The aim is to find which of 12 crystals of space group R-3m has an elastic constant C13 of 25.27 GPa, within 5.00 GPa. The elastic constant C13 is calculated with PBEsol in the unnamed code, one candidate at a time.

For each candidate, the volume per atom has been computed before. The following table lists these values.

| candidate | volume per atom (Å³) |
|---|---|
| BaHgSe2 | 42.7 |
| Pb8Te4SeS3 | 29.7 |
| Sn8Te4SeS3 | 27.4 |
| Cs4ZrHfI12 | 42.6 |
| Ge8Te4SeS3 | 22.6 |
| CdCoO2 | 10.9 |
| BaHgS2 | 37.8 |
| LaAgO2 | 18.9 |
| Ta2Re3 | 15.7 |
| In2AsP | 21.4 |
| Cu5Pt3 | 13.0 |
| Sn2SeS | 25.0 |

Previous work on crystals of space group R-3m indicates that a larger volume per atom usually accompanies a lower elastic constant C13. This relation helps decide which candidate to try next.

The first candidate is Cu5Pt3, and its elastic constant C13 comes out as 143.46 GPa.

To bring the value down toward the target, we move to a larger volume per atom with BaHgS2, whose volume per atom is 37.8 Å³. Its result is 25.15 GPa.

This is the crystal the search was looking for, so no further candidates need to be checked.